We look for the biaxial strain in the (0001) plane that brings the c-axis Drude plasma energy of Ru (hcp) to 9.390 eV, within 0.020 eV, using r2SCAN calculations in the unnamed plane-wave code. Runs are possible only at the following settings: 0, +1, +2 and +3 %.

At 0 % the first run gives 9.644 eV. The value from the first run, taken at an end of the range, is too high. This leaves the settings on one side only, and +2 % comes next, giving 9.380 eV. The result is close enough to 9.390 eV, and the search is complete after two runs. For exactly 9.390 eV, interpolation between runs gives about +1.92 %.